Screening of crystals that contain tellurium for a target band gap

I wanted to find out which of 8 crystals that contain tellurium had a band gap of 2.19 eV, within 0.09 eV. The candidates were calculated one at a time with HSE06 in the unnamed code. The table below gives the mean atomic mass of every candidate, which was known before the search.

```
candidate   structure  mean atomic mass (u)
HgPbTe2         P-4m2                165.75
HgCdTe2          P3m1                142.05
Mg3CdTe4        P-43m                 86.97
Mg2TeS             Cm                 52.07
Pb6Te3Se2S       Pmm2                151.33
MgHg3Te4        P-43m                142.06
ZnTe              R3m                 96.49
LiAl2AgTe4        I-4                 84.90
```

Earlier results for crystals that contain tellurium showed that those with a higher mean atomic mass mostly had a smaller band gap, and this was used to guide the choice of candidates.

1. For the first candidate, Mg2TeS, the band gap was 2.80 eV.
2. The value was too high. The next candidate therefore had a higher mean atomic mass: LiAl2AgTe4, with 84.90 u, which gave 2.75 eV.
3. Because the result was too high, the search turned to a higher mean atomic mass. ZnTe, with a mean atomic mass of 96.49 u, gave 2.17 eV.

This matched the target of 2.19 eV, and the search was stopped.